Which of 15 crystals of three elements has a band gap of 1.22 eV, to within 0.05 eV? I answer it with PBEsol+SOC in GPAW, one candidate after another. Before these calculations, PBEsol serves to relax the crystal structures. The mean atomic mass is known for all candidates, as listed below.

```
candidate         mean atomic mass (u)
CdSnAs2 (R-3m)                      95
SiGe4Sn3 (P3m1)                     84
Al2InSb3 (P3m1)                     89
Al5GaAs6 (Pmm2)                     55
AlGa2P3 (Imm2)                      43
Cd4SeS3 (P3m1)                      78
Na2PdC2 (P-3m1)                     35
Al3InP4 (Pm-3m)                     40
Ga2SbAs (P-4m2)                     84
Ni3PdSn4 (Pm)                       95
In2SbP (R-3m)                       96
MgSiAs2 (I-42d)                     51
ZrHfS4 (I-4m2)                      66
ZrHfSe4 (I-4m2)                     98
Rb2PdCl6 (Fm-3m)                    54
```

For crystals of three elements, earlier results show the band gap mostly falling as the mean atomic mass rises. I use this to pick the next candidate. My first calculation is for Al2InSb3 and gives 0.39 eV. Since the result lies below the target, I pick Rb2PdCl6, whose mean atomic mass is lower at 54 u. It gives 1.18 eV. It falls within the tolerance, so this crystal is the one, found after two runs.